Searching crystals that contain lanthanum for a chosen density

Here we look for a crystal with a density of 6.43 g/cm³, within 0.10 g/cm³, among 10 crystals that contain lanthanum. One candidate at a time is calculated with PET-OMat-S using UPET.

The mean atomic mass of each candidate is already known, as listed in the table below.

| candidate | structure | mean atomic mass (u) |
|---|---|---|
| LaRhSi3 | I4mm | 65.22 |
| Ba2LaTaO6 | Fm-3m | 69.05 |
| LaAl2P | P6_222 | 55.96 |
| LaCoAgSi2 | I-4m2 | 72.38 |
| LaNiAsO | P4/nmm | 72.13 |
| LaIr5 | P6/mmm | 183.34 |
| LaGePb | P-6m2 | 139.58 |
| LaInS3 | P3m1 | 69.98 |
| La2Al3Fe | R-3m | 69.10 |
| CsLaS2 | R-3m | 83.98 |

Among crystals that contain lanthanum, those with a higher mean atomic mass have mostly shown a higher density in earlier results. That rule guides the choice here.

The first candidate is LaIr5, and its density comes out as 16.84 g/cm³. That is too high, so next is a crystal with a lower mean atomic mass: Ba2LaTaO6, at 69.05 u. It gives 6.83 g/cm³. Using a straight line through the two latest results, the estimate is a mean atomic mass of about 64.48 u. Of the candidates left, LaRhSi3 (65.22 u) is closest, and its result is 5.97 g/cm³. After three runs, it is time to take stock. The rule behind the search, together with the results we have, places the wanted mean atomic mass between 65.22 u and 69.05 u. No candidate that is still untried lies in that range. Of everything computed, Ba2LaTaO6 came nearest, at 6.83 g/cm³.